We want to find the biaxial strain in the (0001) plane at which the mean nearest-neighbour distance of ZnHgS2 (P3m1) comes to 2.3671 Å, to within 0.0020 Å, and use PBEsol calculations in GPAW for this purpose. Runs exist for -3.6, -2.4, -1.2 and 0 % and for no other settings, so the question has to be answered on this grid.

Our first run is at 0 %. It gives 2.3768 Å.

As stretching a crystal usually moves its atoms apart, and the present value is too high, the search moves towards -2.4 %. With this setting we obtain 2.3558 Å.

A linear estimate based on the last two runs places the target at roughly -1.1 %. At -1.2 %, the closest setting we can use, the result is 2.3663 Å.

This result is close enough to the target of 2.3671 Å, and the search stops after three runs.